**Searching among crystals that contain tantalum for a prescribed effective hole mass**

There are 15 crystals that contain tantalum to choose from, and the aim is an effective hole mass of 0.7 mₑ, within 0.1 mₑ. Each candidate's effective hole mass is computed separately at the PBE level in Quantum ESPRESSO 7.5.

The band gap of every candidate is already known from previous calculations. The values are as follows.

| candidate | band gap (eV) |
|---|---|
| LaYTa2O8 (P2) | 4.0 |
| LaHfTaO6 (P312) | 4.2 |
| YTaO4 (I4_1/amd) | 4.4 |
| TaCuN2 (R-3m) | 0.5 |
| TaAlPb2O6 (Pmm2) | 1.6 |
| Y2TaNbO8 (C2) | 3.7 |
| Ba2TaBiSe6 (Fm-3m) | 0.5 |
| Ba2TaBiS6 (Fm-3m) | 1.1 |
| Ba2TaBiO6 (Fm-3m) | 2.7 |
| LaTa2AlO8 (P2) | 3.6 |
| Ta2O5 (Cm) | 3.1 |
| LiTa2AgO6 (R32) | 2.1 |
| YTaO4 (P2_1) | 3.2 |
| TaNbSb2O10 (P1) | 2.1 |
| RbLiTa2O6 (Amm2) | 2.6 |

Which candidate to try is decided with reference to crystals that contain tantalum, for which earlier work shows that a larger band gap is mostly accompanied by a larger effective hole mass. Starting with TaCuN2, one obtains an effective hole mass of 0.3 mₑ. The value lies below the target, and Ba2TaBiS6, whose band gap of 1.1 eV is larger, is tried next. The result is 0.6 mₑ. This is the crystal that was looked for, and no further candidates need be examined.